The task is to find, among 9 films that contain oxygen, one whose band gap equals 3.38 eV within 0.10 eV. Each candidate is calculated in turn with Quantum ESPRESSO 7.5 at the PBE level.

The table below lists the candidates together with their mean nearest-neighbour distance, as obtained in earlier calculations.

<table>
<tr><th>candidate</th><th>crystal structure</th><th>film</th><th>mean nearest-neighbour distance (Å)</th></tr>
<tr><td>HfTiO4(100)</td><td>P-42_1m</td><td>7.1 Å</td><td>1.9175</td></tr>
<tr><td>TiO2(100)</td><td>I4_1/amd</td><td>7.6 Å</td><td>1.8631</td></tr>
<tr><td>PbSO3(010)</td><td>P2_1/m</td><td>5.4 Å</td><td>1.7207</td></tr>
<tr><td>TiRuO4(010)</td><td>Cmmm</td><td>10.0 Å</td><td>1.9236</td></tr>
<tr><td>Ti3SeO5(100)</td><td>–</td><td>14 Å, Se at the surface</td><td>1.9890</td></tr>
<tr><td>LiInO(110)</td><td>P4/mmm</td><td>8.6 Å</td><td>2.1147</td></tr>
<tr><td>LiAlO2(11-20)</td><td>R-3m</td><td>5.7 Å</td><td>1.8540</td></tr>
<tr><td>Al2O3(100)</td><td>C2/m</td><td>11.6 Å</td><td>1.8031</td></tr>
<tr><td>TaNbO5(010)</td><td>Cm</td><td>7.7 Å</td><td>1.8683</td></tr>
</table>

Among films that contain oxygen, those with a larger mean nearest-neighbour distance have mostly been found to have a smaller band gap. The choice is guided accordingly.

1. The first crystal calculated is Ti3SeO5(100), with a band gap of 0.00 eV.
2. The value falls short of the target. Next, PbSO3(010) is chosen for its smaller mean nearest-neighbour distance (1.7207 Å), and 3.33 eV is obtained.

This is the crystal that was sought, and the search ends after two runs.